This section seeks the share of P replaced by As that brings the band gap of Al2Ga3P5 (Cm) to 2.236 eV within 0.010 eV, using a series of HSE06@PBE calculations in GPAW. Prior to these calculations, all structures were relaxed with LDA. The set of settings at which calculations were possible is limited to 0, 40, 60, 80 and 100 %.

The starting point is 80 %, for which the calculation returns 2.036 eV. This falls below the target. A second calculation, at 100 %, is needed to determine the direction of change, and it gives 1.975 eV. On a linear estimate from the last two points, the target should be reached at roughly 14 %. At 0 %, the nearest setting available, the calculation gives 2.235 eV. With this result inside the tolerance, the search is complete after three runs.